The search concerns WO3 (P6/mmm) and asks which share of W replaced by Mo brings its lattice parameter c to 3.8327 Å, within 0.0004 Å. The answer is obtained from PBE calculations in SIESTA. Calculations are available only at 0, 33.3, 66.7 and 100 %.

Initially, a run is made at 0 %. It returns 3.8355 Å. A value that is too high at the very edge of the range leaves only one direction open. Accordingly, 33.3 % is tried next, with a result of 3.8326 Å. The value is thus close enough to the target of 3.8327 Å, and the search concludes.